Target for this search: a mean nearest-neighbour distance of 2.9821 Å for SrO (rock salt), within 0.0200 Å, set by choosing the share of O replaced by S. The runs are done with PBEsol in VASP. The available settings are 0, 25, 50, 75 and 100 %, and runs at settings in between are not possible.

Starting at 75 %, the calculation gives 2.9118 Å. The result lies below the target. To find out which way to move, a second run is made at 25 %, giving 2.7069 Å.

A straight line through the last two runs reaches the target at about 92 %. The nearest available setting is 100 %, which gives 2.9888 Å. Being within the tolerance, this result concludes the search.